**Target band gap of AlInP2 (R3m) and the corresponding strain along [11-20] under uniaxial stress**

The question is at which strain along [11-20] under uniaxial stress the band gap of AlInP2 (R3m) comes to 1.30 eV, within 0.01 eV. It was answered by calculations with rev-vdW-DF2 using CP2K. The settings available for the runs are limited to 0, +0.75, +1.5 and +2.25 %.

The first run, at 0 %, gave 1.34 eV. With the first run placed at the end of the range and its value found to be too high, the settings on one side were excluded. The calculation at +0.75 % followed and gave 1.30 eV. With this, the target was reached to within the tolerance after two runs in total.